## Matching a target bulk modulus within a set of crystals that contain zirconium

We want to find, among 11 crystals that contain zirconium, one whose bulk modulus is 271 GPa to within 6 GPa. Each candidate is calculated in turn with PET-OMat-S in UPET. For each candidate, the formation energy is known from earlier work, and the table below summarises it.

```json
[
  {"candidate": "Zr2SiC3 (Cm)", "formation energy (eV/atom)": 0.21},
  {"candidate": "ZrHfTaN3 (P3m1)", "formation energy (eV/atom)": -1.53},
  {"candidate": "Zr2TaNbC2N2 (Pc)", "formation energy (eV/atom)": -1.13},
  {"candidate": "ZrCrN2 (P-6)", "formation energy (eV/atom)": -0.89},
  {"candidate": "Zr2TiTaSi8 (C222)", "formation energy (eV/atom)": -0.50},
  {"candidate": "ZrSi7Ge3C5 (Pm)", "formation energy (eV/atom)": 0.11},
  {"candidate": "SrZrBi2 (R-3m)", "formation energy (eV/atom)": -0.54},
  {"candidate": "Zr5SiN8 (F-43m)", "formation energy (eV/atom)": -1.40},
  {"candidate": "ZrHf2Sn3N8 (C2/m)", "formation energy (eV/atom)": -0.73},
  {"candidate": "ZrTaSi2 (P4/mmm)", "formation energy (eV/atom)": -0.38},
  {"candidate": "ZrTiSi2 (Pmmm)", "formation energy (eV/atom)": -0.51}
]
```

To pick candidates, we rely on what earlier results for crystals that contain zirconium show: those with a higher formation energy mostly have a lower bulk modulus.

The search begins with Zr2SiC3, at 170 GPa. Below target. The next choice is ZrHf2Sn3N8, with a lower formation energy of −0.73 eV/atom. Its result is 173 GPa. Because the result is too low, we choose ZrHfTaN3 next, whose formation energy of −1.53 eV/atom is lower. Its value is 269 GPa. This crystal meets the tolerance, and the search closes after three runs.